**Locating a desired lattice parameter b among crystals of space group P222**

Among 13 crystals of space group P222, one with a lattice parameter b of 5.092 Å, within 0.050 Å, was sought by calculating candidates in sequence with MACE and MACE-MPA-0. Below, each candidate is listed with its mean atomic mass, which is already known.

```
candidate    mean atomic mass (u)
HfTiNbGeO8                   43.3
GaInCdS4                     60.7
ZrHfNbGeO8                   46.9
LiCuHgI4                    111.2
GaInCdSe4                    87.5
CuAgHgI4                    125.7
ScInCdSe4                    84.0
CsRbY2Cd2N4                  67.7
KCuHgI4                     115.8
GaInCdTe4                   115.3
ZrHfTiGeO8                   43.2
CsYCdN2                      72.4
RbYCdN2                      63.0
```

Earlier results for crystals of space group P222 show that those with a higher mean atomic mass mostly have a larger lattice parameter b, and I used this to guide the choice.

I began with HfTiNbGeO8, which gave 4.955 Å.

The value was too low. GaInCdS4 has a higher mean atomic mass (60.7 u) and gave 5.636 Å.

I estimated the required mean atomic mass at about 46.8 u with a straight line through the last two points. ZrHfNbGeO8, at 46.9 u, was the closest match left and gave 5.113 Å.

This crystal is the one that was sought, and the search ended after three runs.